### Dependence of the transverse strain of Ba2ZrO4 (I4/mmm) on strain along [110] under uniaxial stress

For Ba2ZrO4 (I4/mmm), the strain along [110] under uniaxial stress was sought at which the transverse strain equals -0.780 % to within 0.080 %, using Quantum ESPRESSO with PBE. Runs can be carried out at -3, -1.5, +1.5 and +3 % and at no other settings.

The first setting tested was -3 %, giving 0.878 %. As the result is too high and a crystal that is stretched in one direction usually shrinks across it, the search was moved accordingly. With +1.5 %, -0.401 % was obtained.

A straight line through the last two runs reaches the target at about +2.8 %. The nearest available setting, +3 %, gave -0.774 %. This is within the tolerance of the target, and the search was ended after three runs.